# Searching crystals that contain phosphorus for a given minimum optical phonon frequency

We search 12 crystals that contain phosphorus for a minimum optical phonon frequency of 50.7 cm⁻¹, allowing 2.0 cm⁻¹. The candidates are calculated one after another with PET-OMAD-S+D3(BJ), using UPET.

For each candidate the bulk modulus is already known from earlier calculations:

| candidate | structure | bulk modulus (GPa) |
|---|---|---|
| In2AsP | P3m1 | 64.1 |
| Ga5As2P3 | Imm2 | 78.1 |
| Al4InP5 | R3m | 83.4 |
| Al2AsP | P-4m2 | 79.6 |
| Al6GaAs6P | Imm2 | 74.0 |
| Al5As2P3 | Imm2 | 81.1 |
| B5SbAs2P2 | I-4m2 | 142.1 |
| In5As2P3 | Imm2 | 64.9 |
| AlGa2As2P | P3m1 | 75.5 |
| Ga4InP5 | I-4m2 | 81.2 |
| NaCdP | P6_3mc | 33.2 |
| Al5GaSb2P4 | Cm | 72.9 |

In crystals that contain phosphorus, as earlier results show, the minimum optical phonon frequency is mostly higher where the bulk modulus is higher. This points to which candidate to take.

The first candidate is Al5As2P3, with a minimum optical phonon frequency of 74.4 cm⁻¹. The result is above the target. We therefore turn to a crystal with a lower bulk modulus, namely In2AsP (64.1 GPa), and obtain 43.4 cm⁻¹. The linear estimate from the last two results is a bulk modulus of about 68.1 GPa. Of the crystals left, In5As2P3, at 64.9 GPa, is nearest, and it gives 44.3 cm⁻¹. To bring the value up, we pick a crystal whose bulk modulus is higher: Al5GaSb2P4, at 72.9 GPa. The result is 44.1 cm⁻¹. The result for Al5GaSb2P4 moved away from the target, against the rule of thumb, so the bulk modulus is not all that counts. The search continues. To bring the value up, we pick a crystal whose bulk modulus is higher: Al2AsP, at 79.6 GPa. The result is 102.1 cm⁻¹. A linear estimate based on the last two results points to a bulk modulus of about 73.7 GPa. We take Al6GaAs6P, whose bulk modulus of 74.0 GPa is closest among those left, and get 50.7 cm⁻¹. Al6GaAs6P meets the target with 50.7 cm⁻¹, after six runs.